Using VASP with PBE, runs at several values of the share of Ge replaced by Al are made until the density of RuGe (CsCl type) is within 0.10 g/cm³ of 9.78 g/cm³. Runs are available only at the following settings: 0, 25, 50, 75 and 100 %.

A first run at 75 % yields 8.54 g/cm³. The value is below the target, and a single run cannot tell the direction. A second run at 50 % gives 9.20 g/cm³. The last two runs, joined by a straight line, give an estimate of about 28 %. The next run therefore goes to 25 %, the nearest available setting, giving 9.77 g/cm³. This is close enough to 9.78 g/cm³, so no further runs are needed.